This section determines the biaxial strain in the (10-10) plane for which the minimum direct gap of AlInCu2O4 (P-3m1) is 1.470 eV within 0.020 eV. All runs use PBEsol in GPAW. Runs are available at -1.5, 0, +1.5 and +3 % and at no intermediate or further settings.

The run at 0 % is the first and gives 1.357 eV. Too low a value was obtained. With only one run the direction is unknown, so a second one is done at −1.5 %. It gives 1.483 eV. This is within the tolerance, so the search ends after two runs.